Goal: a band gap of 1.5 eV, within 0.1 eV, among 12 crystals of space group R3m. One candidate per run, calculated with PW91 in SIESTA. The structures were relaxed beforehand with PBE. Candidates and their known mean atomic mass:

```
candidate   mean atomic mass (u)
Pb2SeS                    131.36
Mn2ZnCdTe4                 99.76
ZrHfCN                     73.93
NiAg2Ru                    93.88
GaInP2                     61.62
ZnSiN2                     30.37
Al3GaInAs5                 64.01
Si2GeN4                    26.40
AlInCdO4                   45.46
Hf4TiCN4                   82.99
VWCO                       65.70
Al2SbP                     51.67
```

In earlier results on crystals of space group R3m, mean atomic masses and band gaps mostly move in opposite directions, a higher mean atomic mass going with a smaller band gap. The search relies on this.

The first candidate is VWCO, with a band gap of 0.0 eV.

Next, with a lower mean atomic mass: ZnSiN2 (30.37 u), giving 0.7 eV.

Since the value is too low, the next candidate is Si2GeN4, whose mean atomic mass is lower (26.40 u). Result: 2.5 eV.

The search ended without a match. Based on the results so far and the search rule, the wanted crystal should have a mean atomic mass between 26.40 u and 30.37 u, but no untried candidate falls in that range. The closest result was that of ZnSiN2, at 0.7 eV.